This exercise finds the strain along [001] under uniaxial stress giving Fe3Mo3Sn2 (Amm2) a density of 9.56 g/cm³, within 0.01 g/cm³. All runs are PBEsol calculations in GPAW 26.7.0. Only the settings -2.4, -1.2, 0, +1.2 and +2.4 % are available for runs.

At 0 %, the first calculation yields 9.48 g/cm³.

The value so far is too low. Since stretching a crystal usually lowers its density, the next run uses -1.2 %. It gives 9.52 g/cm³.

A straight line through the last two points hits the target at about -2.4 %. At -2.4 %, the closest available, we obtain 9.56 g/cm³.

This meets the target of 9.56 g/cm³ within the tolerance, and the search stops.